For WTeS (R3m), we vary the biaxial strain in the (0001) plane until the minimum direct gap matches 1.472 eV to within 0.005 eV, calculated with LDA in FLEUR. Prior relaxation of the structures used r2SCAN+D3(BJ). The accessible settings are restricted to -1.5, -1, -0.5 and 0 %.

A first calculation at 0 % returns 1.503 eV. The opening run at the edge of the range produced a value that is too high. With one side excluded, the search continues at -0.5 %, which yields 1.471 eV. This lies within the tolerance, and the search ends after two runs. Linear interpolation places exactly 1.472 eV at roughly -0.484 %.